At which biaxial strain in the (001) plane does TiSi3C4 (P-4m2) reach a phonon-limited hole mobility at 300 K in the strained plane of 205.35 cm²/(V s), within 7.00 cm²/(V s)? This is answered with PBEsol calculations in Quantum ESPRESSO. The mobility also draws on other calculations: HSE06 bands from VASP, and GGA electron–phonon couplings from Quantum ESPRESSO. Only the settings -2, -1, 0, +1 and +2 % are available for calculation.

Starting at 0 %, the result is 246.78 cm²/(V s). Too high a value results. A second run at +2 % is made to find the direction and gives 117.19 cm²/(V s). A straight line through the last two runs reaches the target at about +0.6 %. The nearest available setting is +1 %, which gives 209.40 cm²/(V s). This result matches the target of 205.35 cm²/(V s) within the tolerance. The search ends here, after three runs.